Among 16 crystals that contain sulfur, we look for one with a minimum direct gap within 0.100 eV of 0.520 eV. Calculations with RPBE in GPAW are run for one candidate at a time. Before these calculations, the structures had been relaxed with PBE.

We already know the mean atomic mass of each candidate. The values are these:

| candidate | structure | mean atomic mass (u) |
|---|---|---|
| Zn3Se2S | Imm2 | 64.36 |
| Pb2SeS | R-3m | 131.36 |
| Pb2SeS | P4/mmm | 131.36 |
| Mg4Te2SeS | P4/mmm | 57.93 |
| Cd4Te3S | P-4m2 | 108.06 |
| Cd4Se3S | Cm | 89.83 |
| PtS | P4_2/mmc | 113.57 |
| VAu3Se3S | R3m | 113.85 |
| Ge8Te3Se3S2 | Pmm2 | 79.05 |
| BeS | zinc blende | 20.54 |
| GaInS3 | R3c | 56.14 |
| Mg3Se2S | Imm2 | 43.82 |
| Zn3CdS4 | P3m1 | 54.60 |
| LiInS2 | R3m | 46.47 |
| TeS2 | P4_32_12 | 63.91 |
| SiGe2SnS5 | Cm | 50.26 |

For crystals that contain sulfur, earlier results show that mean atomic mass and minimum direct gap mostly move in opposite directions: a higher mean atomic mass usually means a smaller minimum direct gap. The choice follows from this. We begin with LiInS2. Its minimum direct gap comes out as 0.796 eV. Too high. A higher mean atomic mass should help, so the next candidate is Zn3CdS4, with a mean atomic mass of 54.60 u. It gives 1.679 eV. The result for Zn3CdS4 moved away from the target, against the rule of thumb, so the mean atomic mass is not all that counts. The search continues. Since the value is too high, we choose Cd4Se3S, whose mean atomic mass is higher, at 89.83 u. Its result is 0.779 eV. The linear estimate from the last two results is a mean atomic mass of about 99.97 u. Of the crystals left, Cd4Te3S, at 108.06 u, is nearest, and it gives 0.675 eV. To bring the value down, we pick a crystal whose mean atomic mass is higher: VAu3Se3S, at 113.85 u. The result is 0.734 eV. With VAu3Se3S, the value moved away from the target instead of towards it. This shows that the mean atomic mass does not settle the matter alone, and the search continues. To bring the value down, we pick a crystal whose mean atomic mass is higher: Pb2SeS (R-3m), at 131.36 u. The result is 0.499 eV. No further crystals need to be checked, since this one is within the tolerance of the target.